This workflow searches for the strain along [0001] under uniaxial stress that brings the mean nearest-neighbour distance of AlFeBi2O6 (R3) to 2.0031 Å (tolerance 0.0006 Å). Each run is a PBEsol calculation in VASP. Calculations can be carried out only at -3, -1.5, 0, +1.5 and +3 %, so any answer is restricted to these settings.

The search begins with a run at 0 %. The result is 1.9962 Å. The result falls short of the target. To establish the direction, a further run is made at +1.5 %, returning 1.9933 Å. A linear estimate from the last two results puts the target at roughly -3.6 %, so the next run is at -3 %. It gives 2.0027 Å. This meets the target of 2.0031 Å within the tolerance, which concludes the search.